Among 10 point defects in crystals that contain nitrogen, we search for one with a defect formation energy of -2.372 eV within 0.200 eV. Candidates are computed one by one using PBE in Quantum ESPRESSO 7.5. Previously calculated values of the outward shift of the neighbours for all candidates are collected in the table that follows.

\begin{tabular}{lrrr}
\hline
candidate & crystal structure & defect & mean outward shift of neighbours (Å) \\
\hline
B3AsN2 & Imm2 & As-on-B antisite (3-fold site), cell of 30 atoms & 0.413 \\
Ge2SiN4 & P2\_1/m & Si-on-Ge antisite (site 2 of 2), cell of 28 atoms & -0.084 \\
Al2PN & P3m1 & Al vacancy (4-fold site), cell of 35 atoms & 0.207 \\
Al6C3N2 & R-3m & C-on-Al antisite (next to 1 C and 3 N), cell of 33 atoms & 0.028 \\
Al2Ga4PN5 & P3m1 & N vacancy (site 5 of 5), cell of 35 atoms & -0.019 \\
AlGa2In3N6 & P3m1 & In vacancy (site 1 of 3), cell of 35 atoms & 0.094 \\
InAlN2 & P3m1 & In vacancy (site 1 of 3), cell of 35 atoms & 0.100 \\
HfTiN2 & P4/mmm & Ti-on-Hf antisite, cell of 32 atoms & -0.025 \\
Ga3AlN4 & P-43m & Al vacancy, cell of 31 atoms & 0.248 \\
YSc2InN4 & C2/m & N vacancy (next to 2 In, 3 Sc and 1 Y), cell of 31 atoms & 0.062 \\
\hline
\end{tabular}

The choice of candidates relies on a trend from earlier results for point defects in crystals that contain nitrogen: a larger outward shift of the neighbours mostly goes with a higher defect formation energy.

For the In vacancy in InAlN2, the first candidate, the calculated defect formation energy is 5.766 eV.

Next is the Si-on-Ge antisite in Ge2SiN4, whose outward shift of the neighbours of -0.084 Å is smaller. Its result is -2.401 eV.

Matching the target of -2.372 eV, this crystal is the one sought, found after two runs.